A target volume per atom for Al2PN (P3m1) and the biaxial strain in the (0001) plane that yields it

The task is to find the biaxial strain in the (0001) plane at which Al2PN (P3m1) has a volume per atom of 14.946 Å³. A deviation of 0.040 Å³ is allowed. Each run uses PBEsol+D3(BJ) in SIESTA 5.4.2. Settings in between cannot be run. The allowed settings are -2, -1, 0, +1 and +2 %.

The first setting tried is +2 %. It yields 15.181 Å³. So far the result is too high. Since stretching a crystal usually gives it more volume, we move to +1 %. The result is 14.964 Å³. This value is close enough to the target. No further runs are needed.